Among 10 crystals that contain zirconium, I wanted to find one with a density of states near the Fermi level of 0.669 states/eV per atom, allowing 0.020 states/eV per atom. Rather than calculating all of them, I computed the density of states near the Fermi level with LDA in CP2K for one candidate after another. The crystal structures used here had previously been relaxed with r2SCAN. To guide the search, I use the mean atomic mass, which is known for all candidates and given below.

```
candidate  structure  mean atomic mass (u)
Zr2TiMoN4      I-4m2                 47.79
Zr6FeTe2       P-62m                 95.38
Zr3N            R-3c                 71.92
ZrTiN2         P-6m2                 41.78
Zr6GeBi2       P-62m                115.33
Zr3O            R-3c                 72.42
ZrS        NiAs type                 61.64
Zr2Cu         I4/mmm                 82.00
Zr6ZnSb2       P-62m                 95.14
ZrMo3N4        P-3m1                 54.39
```

In earlier results for crystals that contain zirconium, the mean atomic mass and the density of states near the Fermi level have mostly risen together, a higher mean atomic mass going with a higher density of states near the Fermi level. I follow this trend in picking the next candidate. The first candidate is ZrMo3N4, with a density of states near the Fermi level of 0.389 states/eV per atom. Too low. The next choice is therefore Zr2Cu, with a higher mean atomic mass of 82.00 u. Its result is 0.645 states/eV per atom. Since the value falls short of the target, the next candidate should have a higher mean atomic mass. I chose Zr6FeTe2 (95.38 u) and obtained 0.908 states/eV per atom. This is too high, so I turned to a crystal with a lower mean atomic mass: Zr6ZnSb2, whose mean atomic mass is 95.14 u. It gives 0.672 states/eV per atom. This crystal is the one sought, and four runs were enough to find it.